Task: find the biaxial strain in the (0001) plane that brings the minimum direct gap of Sc2P3H3O9 (P6_3/m) to 4.36 eV (tolerance 0.01 eV). Method: LDA, program: SIESTA. The crystal structures had been relaxed with PBE beforehand. Runs can be carried out at 0, +1.2, +2.4 and +3.6 % and at no other setting.

The first run, at +1.2 %, gives 4.45 eV.

This is too high. One run does not show which way to go, so a second run is made at +3.6 %. It gives 4.36 eV. With 4.36 eV at +3.6 %, the condition is fulfilled after two runs.